For Sb2Te3 (R-3m), the aim is a volume per atom of 31.73 Å³, within 0.06 Å³, and the quantity to be varied is the biaxial strain in the (0001) plane. The calculations were carried out at the PBE+D3(BJ) level in VASP. Calculations are, however, available only at -2, -1, 0, +1 and +2 %, so the answer must be drawn from these settings alone.

The calculation at 0 % returns 31.45 Å³. Because stretching a crystal usually gives it more volume, a value that is too low indicates which side of the range to explore. The next run, at +2 %, yields 32.02 Å³. A linear estimate from the last two points places the target near +1.0 %, so the next run is at +1 %, the closest setting available. It gives 31.74 Å³. This agrees with the target of 31.73 Å³ to within the tolerance, and the search ends after three runs.